At which strain along [11-20] under uniaxial stress does the uniaxial stress of KNbO3 (R3m) reach 3.17 GPa, within 0.30 GPa? This was determined by PBEsol calculations in VASP. The available settings are limited to -2, -1, +1 and +2 %.

The value obtained at -2 %, the starting point, is -3.73 GPa. So far the value is too low. It is known that more stretching needs more tensile stress. The search therefore continues with +1 %, and the result is 1.44 GPa.

A linear estimate from the last two results places the target near +2.0 %, so the next run is made at +2 %, yielding 2.98 GPa. This result is close enough to the target, within the stated tolerance, and the search ends at this point.

All of the runs discussed so far are collected in the table below, in chronological order.

```
strain (%)  uniaxial stress (GPa)
-2                          -3.73
1                            1.44
2                            2.98
```